We want the biaxial strain in the (001) plane at which VO2 (rutile) has an in-plane stress of −8.489 GPa, within 1.000 GPa. To find it, runs are made with PBE in Quantum ESPRESSO 7.5. Calculations can be run only at the following settings: -2.4, -1.2, +1.2 and +2.4 %.

Starting at +1.2 %, we obtain 4.664 GPa. The value so far is too high. Since more stretching needs more tensile stress, the next setting to try is −2.4 %, which gives −10.671 GPa. Since the target falls between the values at −2.4 % and +1.2 %, we try −1.2 %, which lies in between, and obtain −5.166 GPa. The target of −8.489 GPa lies between the results for −2.4 % and −1.2 %, which are neighbouring settings, yet neither result falls within the tolerance. The closer of the two is −2.4 %, with −10.671 GPa. A straight line between the two results reaches the target at about −1.9 %.